## Bulk modulus among crystals that contain gallium

Which of 8 crystals that contain gallium has a bulk modulus of 210.70 GPa, within a tolerance of 5.00 GPa? To answer this, the bulk modulus is computed for each candidate in turn with PBEsol in the unnamed plane-wave code.

The table below lists the formation energy of every candidate, taken from earlier calculations.

| candidate | structure | formation energy (eV/atom) |
|---|---|---|
| GaAg2BS4 | I-4 | -0.4162 |
| AlGa2AsP2 | P3m1 | -0.4213 |
| AlGa3InSb5 | R3m | -0.0926 |
| Sc3GaN4 | P4/mmm | -1.5492 |
| AlGaInN3 | Cc | -0.6758 |
| Ga2CoNi | P4mm | -0.3659 |
| GaCuHg2S4 | I-4 | -0.4093 |
| AlGaIn2AsP3 | Cm | -0.3163 |

Among crystals that contain gallium, previous calculations indicate that a higher formation energy generally accompanies a lower bulk modulus. The search is directed accordingly.

The first calculation concerns AlGa2AsP2 and yields a bulk modulus of 80.44 GPa.

As the result is too low, Sc3GaN4 is chosen next, its formation energy of -1.5492 eV/atom being lower. It produces 211.60 GPa.

The value lies within the tolerance of the target, and the crystal sought has been identified after two runs.